For ZrTiN2O (Cm), the aim was to find the pressure at which the density came to 5.544 g/cm³, to within 0.020 g/cm³. This was done by calculations with CHGNet 0.3.0, using the chgnet package. Calculations could be performed at 0, 5, 10 and 20 GPa, and at these settings alone.

The first run, at 0 GPa, gave 5.399 g/cm³. The value obtained so far was too low. Since pressure raises the density, the next run used 5 GPa, which gave 5.530 g/cm³. With this value inside the tolerance, the search was complete after two runs.